We sought, among 13 crystals that contain nitrogen, one with a volume per atom of 13.4 Å³, within 0.2 Å³. The volume per atom was calculated for one candidate at a time, using revPBE+D4 in VASP. The table below lists the known mean atomic mass of each candidate.

| candidate | structure | mean atomic mass (u) |
|---|---|---|
| GaN | wurtzite | 41.87 |
| Ta2N | CdI2 type | 125.30 |
| AlN | zinc blende | 20.49 |
| BN | R3m | 12.41 |
| AlN | rock salt | 20.49 |
| GaN | rock salt | 41.87 |
| AlN | wurtzite | 20.49 |
| TaN | rock salt | 97.48 |
| BN | wurtzite | 12.41 |
| GaN | zinc blende | 41.87 |
| TaN | NiAs type | 97.48 |
| BN | zinc blende | 12.41 |
| BN | P6_3/mmc | 12.41 |

The choice of the next candidate was based on earlier results for crystals that contain nitrogen, in which a higher mean atomic mass mostly accompanies a larger volume per atom.

Starting with BN (zinc blende), we obtain a volume per atom of 5.8 Å³.

Being too low, the value calls for a higher mean atomic mass. For Ta2N, with 125.30 u, the result is 13.4 Å³.

Ta2N meets the target with 13.4 Å³, after two runs.